The density of states near the Fermi level of crystals of space group R-3m: a search for a target value

Our question: which of 11 crystals of space group R-3m has a density of states near the Fermi level of 0.421 states/eV per atom, within 0.006 states/eV per atom? We calculate the density of states near the Fermi level for one candidate at a time, with HSE06 in the unnamed plane-wave code. All structures had already been relaxed with r2SCAN. The calculations here used those structures.

To guide the choice, we use the mean atomic mass. It is known for all candidates, as listed below.

| candidate | mean atomic mass (u) |
|---|---|
| Sc2AsTe | 73.1 |
| Hf3C2 | 111.9 |
| TiV2C2 | 34.8 |
| Sc2SeS | 50.2 |
| Al4CoIr2 | 78.8 |
| Sc2AsO | 45.2 |
| MgGa3Ni4 | 58.5 |
| Zr3NbC2N2 | 52.3 |
| Pt3Ru2 | 157.5 |
| TaNiSi4 | 58.7 |
| Sc2AsS | 49.2 |

In earlier results for crystals of space group R-3m, mean atomic mass and density of states near the Fermi level mostly rise together. So we pick candidates by their mean atomic mass. First up: MgGa3Ni4. We get a density of states near the Fermi level of 0.281 states/eV per atom. With the result below the target, the search moved to Al4CoIr2, whose mean atomic mass is higher at 78.8 u, and obtained 0.422 states/eV per atom. We have found the crystal we were looking for. The search is over.